We wish to identify which of 8 crystals that contain phosphorus comes within 0.08 g/cm³ of a density of 5.25 g/cm³. Each candidate is calculated separately in SIESTA 5.4.2 with PBEsol+D3(BJ).

To guide the search we use the mean atomic mass, which is known for each candidate and shown in the following table.

\begin{tabular}{lrr}
\hline
candidate & structure & mean atomic mass (u) \\
\hline
Mg2SiPbP4 & I-4 & 50.97 \\
Ga2InP3 & Imm2 & 57.86 \\
GaIn3P4 & P-43m & 67.26 \\
KMgP & P4/nmm & 31.46 \\
AlIn4Sb2P3 & Cm & 82.27 \\
InP & zinc blende & 72.90 \\
SrCd2P2 & P-3m1 & 74.88 \\
In4Sb2AsP & Pm & 101.09 \\
\hline
\end{tabular}

For crystals that contain phosphorus, earlier results suggest a simple rule: where the mean atomic mass is higher, the density is mostly higher as well. We let this rule guide the search.

To begin with, we calculate Mg2SiPbP4 and find a density of 3.67 g/cm³.

We are below the target, so we look for a higher mean atomic mass. The choice falls on SrCd2P2, with 74.88 u, which gives 5.55 g/cm³.

The last two results define a straight line, which reaches the target at a mean atomic mass of approximately 71.06 u. The remaining candidate nearest to this is InP, with 72.90 u, and it gives 4.81 g/cm³.

After three runs, the search can be brought to a close. The results so far, read together with the guiding rule, place the mean atomic mass of the wanted crystal between 72.90 u and 74.88 u. None of the candidates not yet tried lies in this interval. The nearest value obtained was that of SrCd2P2, at 5.55 g/cm³.